At which biaxial strain in the (100) plane does the mean nearest-neighbour distance of Nb3AlPtMo3 (Pmm2) reach 2.539 Å, within 0.002 Å? We answer this with PBEsol calculations in VASP. Runs are possible only at -2.25, -1.5, -0.75 and 0 %.

First run: 0 %, giving 2.572 Å. The value so far is too high. Since stretching a crystal usually moves its atoms apart, the next setting is −0.75 %. It gives 2.563 Å.

A straight line through the last two runs reaches the target at about −2.75 %. The nearest available setting is −2.25 %. It gives 2.540 Å. That is close enough to 2.539 Å. No further runs are needed.